Which of 10 crystals of space group Pna2_1 has a minimum direct gap of 2.149 eV? A deviation of up to 0.100 eV is accepted. The minimum direct gap is computed with PBEsol in Quantum ESPRESSO 7.5, for one crystal after another. Earlier calculations provide the starting data. The table lists the formation energy for each candidate.

\begin{tabular}{lr}
\hline
candidate & formation energy (eV/atom) \\
\hline
ScGaN2 & -1.17 \\
ScInN2 & -0.90 \\
CdSb2 & 0.05 \\
CdN2 & 0.66 \\
SbO2 & -1.38 \\
Zn2NCl & -0.53 \\
LiGaO2 & -2.07 \\
MgSiAs2 & -0.28 \\
GaInN2 & -0.31 \\
MgSiN2 & -1.31 \\
\hline
\end{tabular}

The choice of candidates is guided by earlier results for crystals of space group Pna2_1. In these, the minimum direct gap is mostly smaller when the formation energy is higher.

1. The first calculation is for MgSiAs2. The minimum direct gap is 1.529 eV.
2. Since the value is too low, the next crystal needs a lower formation energy. Zn2NCl has a formation energy of -0.53 eV/atom. Its calculated value is 2.103 eV.

This is the crystal the search was looking for. It was found after two runs.